Calculations with SevenNet-l3i5+D3(BJ) in SevenNet 0.13.0 are made, candidate by candidate, to find which of 14 crystals of space group P3m1 that contain tellurium reaches a density of 5.53 g/cm³ within 0.10 g/cm³. The table below lists the known mean atomic mass of each candidate.

| candidate | mean atomic mass (u) |
|---|---|
| In4TeSe2S | 97.11 |
| Zn3In2Te6 | 108.31 |
| Zn3HgTe4 | 113.39 |
| W2TeSe2S | 114.21 |
| In4Te2SeS | 103.19 |
| In4TeSeS2 | 91.25 |
| Al4Te2SeS | 59.27 |
| MgCd2Te2Se | 97.22 |
| Ga4TeSeS2 | 68.70 |
| Al2Ga6TeSe7 | 72.04 |
| Mo2TeSe3 | 92.74 |
| MgZn2Cd3Te6 | 104.82 |
| Ga3InTe4 | 104.30 |
| Ga4Te2SeS | 80.64 |

A trend is known from earlier results for crystals of space group P3m1 that contain tellurium: a higher mean atomic mass mostly goes with a higher density. It is applied here to guide the choice. The first candidate is Zn3In2Te6, with a calculated density of 5.84 g/cm³. As the last value lies above the target, Ga3InTe4, with a lower mean atomic mass of 104.30 u, follows. It yields 5.59 g/cm³. The target of 5.53 g/cm³ is met, so this is the crystal that was looked for.